### Target band gap in crystals that contain phosphorus

Among 8 crystals that contain phosphorus, the target is a band gap of 1.348 eV to within 0.060 eV. Calculations use AM05 in Elk and treat one candidate at a time. All calculations used structures relaxed beforehand with r2SCAN.

Already available is the mean atomic mass of every candidate, as shown below.

| candidate | structure | mean atomic mass (u) |
|---|---|---|
| NiP | Cmcm | 44.8 |
| Ga4SbAs2P | R3m | 72.7 |
| TaRe2WP4 | Amm2 | 107.6 |
| AlInAsP | P3m1 | 61.9 |
| Al2AsP | Pmn2_1 | 40.0 |
| AlP | zinc blende | 29.0 |
| AlP | wurtzite | 29.0 |
| Ag6AsPS6 | R3 | 67.5 |

Within crystals that contain phosphorus, earlier results link a higher mean atomic mass to a smaller band gap in most cases. Candidates are chosen with this in mind. Candidate 1, NiP, yields 0.000 eV. Since the value is below the target, the next candidate has a lower mean atomic mass: AlP (zinc blende) at 29.0 u, giving 1.528 eV. That is too high, so a crystal with a higher mean atomic mass comes next: Al2AsP, with a mean atomic mass of 40.0 u. It gives 1.346 eV. This is the crystal the search was looking for.